### Which of the crystals of space group Cmc2_1 that contain nitrogen has the wanted maximum zone-centre phonon frequency without LO shift

One candidate at a time, MACE-MPA-0 calculations in MACE 0.3.16 give the maximum zone-centre phonon frequency without LO shift of 11 crystals of space group Cmc2_1 that contain nitrogen until one reaches 549.5 cm⁻¹, within 20.0 cm⁻¹.

The bulk modulus of every candidate is known from earlier calculations and listed below.

| candidate | bulk modulus (GPa) |
|---|---|
| VMo2N3 | 346 |
| Al3PN2 | 142 |
| Ti2N2O | 70 |
| WMo2N3 | 431 |
| Si3N2O3 | 234 |
| Si2N2O | 128 |
| AlGaInN3 | 150 |
| Ge3N2O3 | 145 |
| ZrMo2N3 | 283 |
| Ge2N2O | 81 |
| RuMo2N3 | 342 |

In earlier results on crystals of space group Cmc2_1 that contain nitrogen, bulk moduli and maximum zone-centre phonon frequencies without LO shift mostly move in opposite directions: a higher bulk modulus, a lower maximum zone-centre phonon frequency without LO shift. That guides the choice.

The first candidate is ZrMo2N3. Its maximum zone-centre phonon frequency without LO shift comes out as 574.2 cm⁻¹.

Above target, so RuMo2N3 is chosen for its higher bulk modulus of 342 GPa. It yields 545.8 cm⁻¹.

That matches 549.5 cm⁻¹ within the tolerance, so this is the crystal.